From 12 crystals that contain mercury, a crystal is to be identified whose band gap is 0.45 eV, within 0.07 eV. The band gap is obtained one candidate at a time from r2SCAN calculations in the unnamed plane-wave code.

The candidates are listed below together with their known mean atomic mass.

| candidate | mean atomic mass (u) |
|---|---|
| CdHgTeS (P3m1) | 118.2 |
| Hg2Pb2TeSe3 (Fmm2) | 147.5 |
| HgCN2 (R-3m) | 60.2 |
| Mg3Zn2HgSe2S4 (Cm) | 57.5 |
| CdHg2S3 (Cmc2_1) | 101.6 |
| HgSe (zinc blende) | 139.8 |
| Mg4ZnHgSe2S4 (Cm) | 54.1 |
| Mn2CdHgS4 (P3m1) | 68.9 |
| Cu2HgSnS4 (I-42m) | 71.8 |
| Zn3HgSeS3 (R3m) | 71.5 |
| ZnCdHgS3 (Imm2) | 79.1 |
| Cd5HgSeS5 (P31m) | 83.5 |

Among crystals that contain mercury, the band gap has in earlier results mostly fallen as the mean atomic mass rises, and the search is guided accordingly. The first crystal calculated is Mg4ZnHgSe2S4, with a result of 2.02 eV. To lower the result, the search moves to a higher mean atomic mass: CdHgTeS, with 118.2 u, gives 0.00 eV. The last two results suggest, by a linear estimate, a mean atomic mass of about 103.9 u. CdHg2S3 is closest among those left, at 101.6 u. It yields 0.43 eV. This crystal therefore satisfies the condition, and the search ends after three runs.